Search over the biaxial strain in the (11-20) plane for a target volume per atom in Pt6SiGe2 (P-6)

We determine the biaxial strain in the (11-20) plane at which the volume per atom of Pt6SiGe2 (P-6) reaches 14.92 Å³ within 0.01 Å³, using PBEsol calculations in the unnamed plane-wave code. Calculations are available only at the following settings: -2.4, -1.6, -0.8 and 0 %.

At 0 %, the initial calculation yields 14.96 Å³.

The result so far is too high. Given that stretching a crystal usually gives it more volume, −0.8 % is chosen next and yields 14.92 Å³. This meets the target of 14.92 Å³ within tolerance, and the search stops.